The task is to pick out, from 14 crystals of space group R32, one that has a longitudinal speed of sound of 4.9 km/s within 0.2 km/s. We calculate the longitudinal speed of sound for a single candidate at a time with MACE-MPA-0, run in MACE.

For each candidate the mean atomic mass is known in advance, as the following table shows.

| candidate | mean atomic mass (u) |
|---|---|
| Ta2MoN3 | 83 |
| BaSc2B2O7 | 30 |
| Sc3BiO6 | 44 |
| Pd3Se2 | 95 |
| LiCuPt2O6 | 56 |
| PtRh2 | 134 |
| Ta2CuHgO6 | 72 |
| TaMo2N3 | 69 |
| HfCdO3 | 68 |
| ScIn3O6 | 49 |
| ScCrO3 | 29 |
| HfHgO3 | 85 |
| ZnSiO3 | 28 |
| ScFeO3 | 30 |

Earlier work on crystals of space group R32 shows a trend that helps here, since a higher mean atomic mass tends to come with a lower longitudinal speed of sound. Following this trend, we can pick the next candidate more sensibly.

A first calculation for ScIn3O6 gives 6.2 km/s.

The result is too high. Following our rule, we turn to Ta2CuHgO6, which has a higher mean atomic mass of 72 u, and obtain 4.6 km/s.

Estimate by straight line: mean atomic mass ≈ 68 u. Next HfCdO3 (68 u): 4.6 km/s.

Since the result is too low, the next candidate should have a lower mean atomic mass. LiCuPt2O6, at 56 u, gives 5.0 km/s.

Since this result falls within the tolerance, we have found the crystal that matches 4.9 km/s, after four runs.